A target in-plane stress of 3.292 GPa, with a tolerance of 0.700 GPa, is set for FeCoB2 (Pmn2_1). The required biaxial strain in the (010) plane is located by calculations with MACE-MPA-0 in MACE 0.3.16. Calculations can be carried out at -1.5, -0.75, +0.75 and +1.5 % and at no other settings.

The search is started at -0.75 %, where -3.634 GPa is obtained. The value obtained so far is too low. Since more stretching needs more tensile stress, +0.75 % was run next, and 3.418 GPa was obtained. The result is close enough to 3.292 GPa, so the search is ended. In total, two runs were made. For exactly 3.292 GPa, interpolation between the runs indicates a setting of about +0.723 %.